The aim was to find the biaxial strain in the (10-10) plane for which the minimum direct gap of HfSiC2 (P6_3mc) equals 1.728 eV to within 0.004 eV. To this end, HSE06@PBE calculations were run with GPAW 26.7.0. The geometries used were obtained from a preceding relaxation with PBEsol. The accessible settings are restricted to 0, +0.5, +1 and +1.5 %, and no runs are possible at any other value.

The starting point was 0 %, for which 1.800 eV was found. A value above the target was obtained in the first run, which used a setting at one end of the range. The search is therefore continued on the one remaining side, with +1 %. The result is 1.739 eV. The direction of the last step was correct, but a larger change was required. At +1.5 %, 1.718 eV was obtained. No setting is found that meets the tolerance. The results for the neighbouring settings +1 % and +1.5 % enclose the target of 1.728 eV without reaching it closely enough. The best result, 1.718 eV, is recorded for +1.5 %. Linear interpolation gives about +1.26 % as the point where the target would be met.